## Search over shear strain between [0001] and [1-100] for a target mean nearest-neighbour distance in Zr5HfN6 (P-6m2)

This search looks for the shear strain between [0001] and [1-100] that brings the mean nearest-neighbour distance of Zr5HfN6 (P-6m2) to 2.2714 Å within 0.0010 Å. All runs use PET-OMat-S in UPET 0.3.1. The available settings were limited to 0, +0.75, +1.5 and +2.25 %.

A first run is made at 0 % and gives 2.2916 Å. Starting at the edge of the range produced a result that was too high. The search therefore continues on the one remaining side with +0.75 %, for which the calculation gives 2.2846 Å.

According to a straight line through the two latest runs, the target should be met near +2.16 %. The nearest setting, +2.25 %, gives 2.2712 Å. This is within the tolerance, and the search ends after three runs.